Task: find the biaxial strain in the (110) plane at which Zr2HfTi2N5 (I4/mmm) has a strain normal to the plane of -1.41 % (tolerance 0.10 %). Calculations are run with SevenNet-0 in SevenNet. Only the settings -2.4, -1.2, +1.2 and +2.4 % are available for calculation.

Run 1, at -1.2 %: 0.75 %. The value so far is too high. Since a crystal that is stretched in a plane usually gets thinner across it, the next setting was taken on the side this indicates: +2.4 %, which gave -1.36 %. The result lies within the tolerance of the target, so the search was ended after two runs.